Strain along [100] under uniaxial stress needed for a chosen volume per atom in GaIn2Sb3 (Imm2)

This search uses PBEsol in VASP to find out at which strain along [100] under uniaxial stress the volume per atom of GaIn2Sb3 (Imm2) comes to 32.852 Å³, within 0.020 Å³. The available settings are limited to 0, +1.2, +2.4 and +3.6 %.

Run one is at 0 % and comes out at 32.549 Å³. +1.2 % comes next, because the value is too low and stretching a crystal usually gives it more volume. This run gives 32.700 Å³.

By a linear estimate from the last two points, the target sits at about +2.4 %. The run at +2.4 %, the closest available, gives 32.864 Å³. That is within tolerance of the target, so the search stops here after three runs.